The question was which of 12 crystals that contain gallium would reach a Young's modulus of 224 GPa, to within 7 GPa. To answer it, the Young's modulus was calculated for one candidate after another with SevenNet-0, using SevenNet 0.13.0. For each candidate, the formation energy was known from earlier calculations. The values were as follows.

```
candidate    structure  formation energy (eV/atom)
Sc2AlGaO6        P-6m2                       -3.02
Ti3Al2Ga          C2/m                       -0.49
GaCdCuS3            Cc                       -0.58
Ga3SbAs2          P3m1                       -0.26
Al3GaIn2N6          P1                       -0.78
ScGa2InO6           P1                       -2.15
Al2Ga3Sb4As         Cm                       -0.20
Sc2Al2GaP5        Imm2                       -0.71
GaBiO3             R32                       -1.42
GaIn4Sb4As        Imm2                       -0.13
MgZnGaCuS4         I-4                       -0.84
AlGa3InP5         Imm2                       -0.42
```

The choice was guided by earlier results for crystals that contain gallium, in which a higher formation energy was mostly found together with a lower Young's modulus. The search began with MgZnGaCuS4. Its Young's modulus came out as 70 GPa. Because the result was too low, the search turned to a lower formation energy. Sc2AlGaO6, with a formation energy of -3.02 eV/atom, gave 223 GPa. This was the crystal that was being looked for, so the search ended.